**Determination of the biaxial strain in the (0001) plane that gives SiGe (R-3m) the required density**

The aim is to find the biaxial strain in the (0001) plane at which the density of SiGe (R-3m) reaches 3.870 g/cm³, within 0.010 g/cm³. This is determined by calculations with PBE in VASP 6.6.1. The set of admissible settings is restricted to -2, -1, 0, +1 and +2 %.

At 0 %, the starting point, the calculation returns 3.807 g/cm³.
At this stage the result is too low. It is known that stretching a crystal usually lowers its density. The search therefore moves to -2 %, where the calculated value is 3.933 g/cm³.
A straight line through the last two runs reaches the target at about -1.0 %. The nearest available setting is -1 %, which gives 3.869 g/cm³.
This value agrees with the target of 3.870 g/cm³ within the tolerance, so no further run is required.